Calculations with r2SCAN in GPAW are used to find the strain along [010] under uniaxial stress for which ScNbPb2O6 (Pmm2) attains a transverse strain of -0.48 %, to within 0.06 %. The settings considered here are restricted to -1.6, -0.8, +0.8 and +1.6 %.

An initial run is made at +0.8 % and results in -0.33 %. It is known that a crystal that is stretched in one direction usually shrinks across it. With the current value too high, the calculation was therefore repeated at +1.6 %, which yielded -0.61 %. The search therefore ends without a suitable setting. Although -0.48 % is bracketed by the results for +0.8 % and +1.6 %, neither is close enough. +1.6 % comes nearest, giving -0.61 %. By linear interpolation, the target would be reached at about +1.23 %.